We seek the biaxial strain in the (010) plane that brings the mean nearest-neighbour distance of HfTi3Si3Ge (Pm) to 2.519 Å. The tolerance is 0.001 Å. Calculations use PET-OMAD-S in UPET 0.3.1. Calculations are available only at 0, +1.2, +2.4 and +3.6 %.

A first run at 0 % yields 2.513 Å.

So far the value is too low. The next setting is +2.4 %, chosen because stretching a crystal usually moves its atoms apart. It gives 2.524 Å.

Drawing a straight line through the last two results points to about +1.3 %. At the nearest setting, +1.2 %, the result is 2.519 Å.

This value is close enough to 2.519 Å. The search is complete after three runs.